### Selecting from crystals of four elements by elastic constant C44

The task is to find which of 14 crystals of four elements has an elastic constant C44 of 161 GPa, within 3 GPa. The elastic constant C44 is calculated for one candidate at a time, with SevenNet-0 in SevenNet 0.13.0. The volume per atom of each candidate is known from earlier calculations. The table lists these values.

```
candidate             volume per atom (Å³)
Ba2Hf3PbO9 (P4/mmm)                 14.678
Cu7HgTe2S6 (P3m1)                   20.302
BaZnNF (P4/nmm)                     16.785
Mn3Al6CoCu2 (P4/mmm)                12.899
Sr2NbAlO6 (P4/mmm)                  12.491
Pb3BPO3 (P6_3/mmc)                  18.599
Sr2ZrRuO6 (P4/mmm)                  13.784
Ba2NbInO6 (P4/mmm)                  15.007
SrCaSn2O6 (P4/mmm)                  13.671
La2Cu2PbO6 (I4/mmm)                 13.826
Al7Sb2As2P3 (R3m)                   23.853
Hf2TiCN2 (P-3m1)                    11.316
MnCr4FeS8 (F-43m)                   17.899
YScInN3 (P3m1)                      13.042
```

For crystals of four elements, earlier results link volume per atom and elastic constant C44. A higher value of one mostly comes with a lower value of the other. The choice of candidates follows this. The first candidate is SrCaSn2O6. Its elastic constant C44 comes out as 67 GPa. Too low a value calls for a smaller volume per atom. The next candidate is Hf2TiCN2, at 11.316 Å³. The result is 160 GPa. The result matches the target of 161 GPa within the tolerance. The search ends with this crystal.